Which of 11 crystals of space group I-4 has a formation energy of -1.59 eV/atom within 0.07 eV/atom? To answer this, the formation energy was calculated candidate by candidate using r2SCAN in VASP.

The table below lists the volume per atom of each candidate as known from earlier calculations.

```
candidate    volume per atom (Å³)
CsLiTeO4                     20.4
GaInCuAgSe4                  24.7
ZrHfTiSiO8                   10.2
MgCu2GeSe4                   22.6
ZrGe5Pb4                     31.4
CuAgHgPbS4                   23.8
Si9C                         17.6
LiSiBSe4                     21.8
GeCO4                        11.0
Ga4As2PN                     18.7
CaMgNi4O8                    10.6
```

The choice of candidates relied on earlier results for crystals of space group I-4, in which the formation energy is mostly higher where the volume per atom is larger.

The first candidate is GaInCuAgSe4, with a formation energy of -0.55 eV/atom. The value lies above the target. Ga4As2PN, whose volume per atom is smaller at 18.7 Å³, was calculated next and gives -0.41 eV/atom. The result for Ga4As2PN moved away from the target, contrary to the rule of thumb, so the volume per atom alone does not determine the outcome. The search was continued. Since the value exceeds the target, CaMgNi4O8 was taken next because of its smaller volume per atom of 10.6 Å³. The result is -1.64 eV/atom. The result matches the target of -1.59 eV/atom within the tolerance, so this is the crystal sought.